**Searching crystals that contain tin for a chosen volume per atom**

Among 9 crystals that contain tin, we calculate the volume per atom of one candidate at a time with PBE+D3(BJ) in the unnamed code, looking for one within 0.6 Å³ of 12.8 Å³. To guide the search, the mean atomic mass of each candidate is listed below:

\begin{tabular}{lrr}
\hline
candidate & structure & mean atomic mass (u) \\
\hline
SnH3 & ReO3 type & 30.4 \\
Sn5Se6S4 & P1 & 79.7 \\
SnTe2 & P6\_3mc & 124.6 \\
SnO2 & rutile & 50.2 \\
SnO & Pmn2\_1 & 67.4 \\
Sr3SnO & Pm-3m & 79.5 \\
SnSe & Pnma & 98.8 \\
Sn5Se8S2 & Cm & 86.0 \\
Li2SnF3 & P3m1 & 31.6 \\
\hline
\end{tabular}

For crystals that contain tin, earlier results show that mean atomic mass and volume per atom tend to rise together: a higher mean atomic mass mostly means a larger volume per atom. We use this to pick the next candidate.

1. We start with Sn5Se8S2, which comes out at 25.1 Å³.
2. The result is above the target, so we turn to a crystal with a lower mean atomic mass, namely Li2SnF3 (31.6 u), which gives 11.7 Å³.
3. The result is below the target, so we turn to a crystal with a higher mean atomic mass, namely SnO2 (50.2 u), which gives 12.4 Å³.

This is the crystal we were looking for.